Using SevenNet-0 in SevenNet 0.13.0, we calculate the mean nearest-neighbour distance of 12 crystals of space group R3m one at a time until one comes to 2.3714 Å, within 0.0200 Å.

For every candidate we already know the mean atomic mass, given in the following table.

| candidate | mean atomic mass (u) |
|---|---|
| Sc3InBN5 | 33 |
| Zn4CdS5 | 53 |
| Ga2AsP | 61 |
| Zn4PbS5 | 63 |
| Hf3N2 | 113 |
| In2SbAs | 107 |
| Sc3GaInN5 | 39 |
| KAgHN | 40 |
| Li2Cd2PN | 47 |
| Mg2PBr | 40 |
| Cd3HgTe4 | 131 |
| Ni2CuSn | 75 |

For crystals of space group R3m, earlier results suggest that the mean nearest-neighbour distance is mostly larger where the mean atomic mass is higher. We let this guide the search.

Starting with Sc3GaInN5, we get 2.2350 Å. Since this falls short, the next candidate should have a higher mean atomic mass. We take Zn4CdS5, with 53 u, and get 2.3699 Å. With this result inside the tolerance, the search has found its crystal after two runs.